The task is to find the pressure that brings the Fermi velocity of BiSe (rock salt) to 10.30 ×10⁵ m/s within 0.03 ×10⁵ m/s. To this end, calculations were performed with rSCAN in VASP. Runs are possible at 0, 1, 2 and 3 GPa and at no other settings.

The initial run was made at 0 GPa and produced 9.94 ×10⁵ m/s.

The starting setting was the most extreme one available. Its value fell short of the target. Settings on the far side do not exist, so the search moved the other way. With 2 GPa, the value is 10.28 ×10⁵ m/s.

This lies within the tolerance of the target, and the search is concluded after two runs.